In this part we want to find the biaxial strain in the (0001) plane at which the volume per atom of AlGaInP3 (P3m1) reaches 22.72 Å³, within 0.07 Å³. To answer this we ran calculations with PBEsol in VASP. Our choice was restricted to the settings we could actually run, which were 0, +1, +2 and +3 %.

We started at 0 % and got 21.91 Å³. Our current value is too low. From physics we expect that stretching a crystal usually gives it more volume. Following that, we chose +2 %, and it gave 22.56 Å³. We moved in the right direction, just not far enough. Going on to +3 % gives 22.89 Å³. Neither +2 % nor +3 % gets within the tolerance of the target, even though 22.72 Å³ lies between their results and no setting lies between them. The best we have is +2 % at 22.56 Å³. Interpolating linearly gives an estimate of about +2.5 %.